# Finding the biaxial strain in the (10-10) plane that gives SiSn3O8 (R-3) a chosen volume per atom

We want the biaxial strain in the (10-10) plane at which SiSn3O8 (R-3) has a volume per atom of 10.05 Å³, within 0.04 Å³. To find it, runs are made with PBE in VASP. The choice of settings is limited to -3, -1.5, 0, +1.5 and +3 %, and no further values can be calculated.

We begin at 0 %, which gives 10.44 Å³. The value so far is too high. Since stretching a crystal usually gives it more volume, the next setting to try is −3 %, which gives 10.04 Å³. The result falls within the tolerance, so no further runs are needed. In all, two runs were made. If we interpolate between the runs, the value of exactly 10.05 Å³ corresponds to about −2.92 %.